Here we search for the biaxial strain in the (010) plane that gives SrTiAl2O6 (Imm2) a mean nearest-neighbour distance of 1.9080 Å, to within 0.0020 Å. The calculations are done with PBE, using GPAW. It helps to know from the start that runs are possible only at -3, -2, -1 and 0 % and at no setting in between.

Our first calculation is at -1 %, and the result is 1.9185 Å. The value so far is too high. We know that stretching a crystal usually moves its atoms apart, so the next setting should lie on the side this points to. We try -2 %, which gives 1.9078 Å. That result lies within the tolerance, and we can stop here. The search took two runs. To hit 1.9080 Å exactly, we would need a setting of about -1.98 %, as an interpolation between the runs shows.